Target band gap search in crystals that contain gallium

Using GPAW 26.7.0 with PBEsol+D3(BJ), candidates from 15 crystals that contain gallium are calculated one by one until one has a band gap of 1.391 eV within 0.060 eV. Geometries come from an earlier relaxation with PBEsol. Each candidate's mean atomic mass is known in advance and listed below.

| candidate | mean atomic mass (u) |
|---|---|
| AlGaBi2 (P3m1) | 128.67 |
| AlGaIn8As10 (Pm) | 88.22 |
| AlGaSbP (P3m1) | 62.36 |
| GaCu6Ge (Pmm2) | 65.45 |
| LiGaHg2Te4 (I-4) | 123.53 |
| Al4GaSb5 (Imm2) | 78.65 |
| GaAlSb2 (P3m1) | 85.06 |
| Al2Ga2As3P (Cm) | 56.14 |
| AlGaO3 (Cm) | 28.94 |
| AlGaInSbAs2 (C2) | 80.52 |
| AlGaSbP (Pm) | 62.36 |
| AlGaAsP (R3m) | 50.65 |
| Ga2In4Sb3As3 (Cm) | 99.06 |
| AlGa2InSe6 (R3) | 75.51 |
| Ga2InBi2P (I-4m2) | 117.20 |

Among crystals that contain gallium, earlier results show that a higher mean atomic mass mostly goes with a smaller band gap, and the choice follows this. First up: GaCu6Ge, with a band gap of 0.000 eV. Since the result falls short of the target, AlGaO3 follows, with a lower mean atomic mass of 28.94 u, and yields 3.123 eV. Linear estimate: a mean atomic mass near 49.19 u. The closest remaining candidate is AlGaAsP at 50.65 u, which yields 1.218 eV. Between 28.94 u and 50.65 u is where the mean atomic mass of the wanted crystal should lie, judging by the results so far and the rule used for the search. No untried candidate lies in that range, so the search ends without a result. The closest value, 1.218 eV, belongs to AlGaAsP.